This section determines the pressure required for ZrN (rock salt) to reach a density of 7.202 g/cm³ within 0.010 g/cm³. All runs were performed in SIESTA at the RPBE level. No settings other than 0, 2.5, 5, 7.5 and 10 GPa are accessible in the calculations.

The first setting tested was 0 GPa, giving 7.062 g/cm³.

As the result is too low and pressure raises the density, the search was moved accordingly. With 5 GPa, 7.199 g/cm³ was obtained.

At 5 GPa, the result of 7.199 g/cm³ satisfies the target of 7.202 g/cm³. In total, two runs were needed.